At which biaxial strain in the (010) plane does the volume per atom of SiGe2SnO8 (Immm) reach 9.507 Å³, within 0.020 Å³? Calculations with rigid-ion Morse in LAMMPS are used to find out. No setting other than -2.4, -1.6, -0.8 and 0 % is available for a run.

Run one is made at 0 % and gives 9.809 Å³. It is established that stretching a crystal usually gives it more volume. With the value so far too high, the search continues at −0.8 %. The result is 9.702 Å³.

A straight line through the last two runs reaches the target at about −2.26 %. The nearest available setting is −2.4 %, which gives 9.493 Å³. This meets the tolerance. The search is complete.

All runs are collected in the following table, in chronological order.

```
strain (%),volume per atom (Å³)
0,9.809
-0.8,9.702
-2.4,9.493
```